### Share of As replaced by P needed for a given lattice parameter b in Cu4BiAs3S4 (Pm)

Runs with PET-MAD-S 1.6 in UPET 0.3.1 are used to find the share of As replaced by P at which Cu4BiAs3S4 (Pm) reaches a lattice parameter b of 3.886 Å. A deviation of up to 0.005 Å is accepted. Runs are possible only at 0, 33.3, 66.7 and 100 %.

First run: at 100 %, the value is 3.781 Å.
The first run at an extreme setting gave a value that was too low. This leaves settings on one side only. We therefore try 33.3 %. The result is 3.854 Å.
Drawing a straight line through the last two results gives about 4 %. The nearest setting we can use is 0 %. There the value is 3.885 Å.
This falls within the tolerance of the target value, 3.886 Å. The search ends after three runs.

The table below lists all runs in the order they were made.

| share replaced (%) | b (Å) |
|---|---|
| 100 | 3.781 |
| 33.3 | 3.854 |
| 0 | 3.885 |